A density of 4.1 g/cm³, within 0.1 g/cm³, was sought among 11 crystals of space group C2/c by calculating one candidate at a time with rigid-ion Morse in LAMMPS.

The following table gives the known mean atomic mass of every candidate.

```
candidate	mean atomic mass (u)
LiAlSi2O6	18.6
CaGe2O5	33.2
Si2GeO6	25.0
ScAlO3	24.0
CaGeSnO5	38.9
Mg2ZnO3	27.0
TiSi2O6	22.2
CaTiSiO5	24.5
TiGe2O6	32.1
ZnGeO3	37.2
MgSiO3	20.1
```

For crystals of space group C2/c, earlier results indicate that the density is mostly higher where the mean atomic mass is higher. This was taken into account when the candidates were chosen. The search was begun with CaGeSnO5, for which 4.9 g/cm³ was obtained. A crystal with a lower mean atomic mass was needed after this high value, and TiGe2O6, at 32.1 u, was calculated, giving 4.1 g/cm³. This crystal was therefore identified as the one sought, after two runs.